This search looks among 17 films with (001) faces for an electron affinity of 4.003 eV, within 0.100 eV, calculating one candidate at a time with LDA in SIESTA.

The table below lists the band gap of each candidate, taken from earlier calculations.

```
candidate	crystal structure	film	band gap (eV)
Zn3Hg2F10(001)	–	8 Å, Hg at the surface	2.470
ZrTiO4(001)	I4_1/a	5.2 Å	3.175
Hf3Ta2O10(001)	–	8 Å, Ta at the surface	0.321
NaCl(001)	–	14 Å, Na at the surface	5.065
MgO(001)	rock salt	10.5 Å	4.061
NbInO4(001)	P2/c	10.3 Å	2.490
Ge(001)	diamond	4.3 Å, H-capped	2.201
Ba2Ca3Cl10(001)	–	10 Å, Ba at the surface	4.627
SrWO4(001)	I4_1/a	8.9 Å	4.221
CaSO4(001)	Cmcm	3.5 Å	5.180
HfO2(001)	–	8 Å, Hf at the surface	3.163
Si(001)	diamond	9.5 Å, H-capped	1.164
Mg2ZnCdO4(001)	–	12 Å, Cd at the surface	0.644
Mg2Zn3F10(001)	–	8 Å, Mg at the surface	4.444
Na2AgCl3(001)	–	8 Å, Na at the surface	2.188
SiO2(001)	rutile	8.1 Å	2.424
HfSO(001)	P2_13	8.4 Å	1.998
```

Earlier results for films with (001) faces show that those with a larger band gap mostly have a smaller electron affinity, and this guides the choice.

The search begins with NaCl(001), which gives 1.486 eV. Since the result is too low, HfSO(001) is chosen for its smaller band gap (1.998 eV). It gives 3.177 eV. From a linear estimate through the last two results, the target lies near a band gap of 0.500 eV. The closest remaining candidate is Mg2ZnCdO4(001), at 0.644 eV, giving 4.117 eV. Using a straight line through the last two results, the target band gap is about 0.808 eV. Among the remaining candidates Si(001) is closest, at 1.164 eV, and yields 3.990 eV. That value lies within the tolerance, and the search among crystals ends here after four runs.